## Finding the biaxial strain in the (0001) plane at which WMo3Se4S4 (P3m1) reaches a given minimum direct gap

For WMo3Se4S4 (P3m1), the biaxial strain in the (0001) plane was sought at which the minimum direct gap equalled 1.495 eV to within 0.030 eV. The runs used PBE in CP2K. All structures used here had been relaxed beforehand with PBE+D3(BJ). Calculations could be carried out only at -2.4, -1.2, 0, +1.2 and +2.4 %.

The search began at 0 %, which gave 1.330 eV. As the value fell short of the target and one run could not show the direction, a second run was made at -1.2 %. It returned 1.479 eV. The tolerance was met at this point, and the search ended.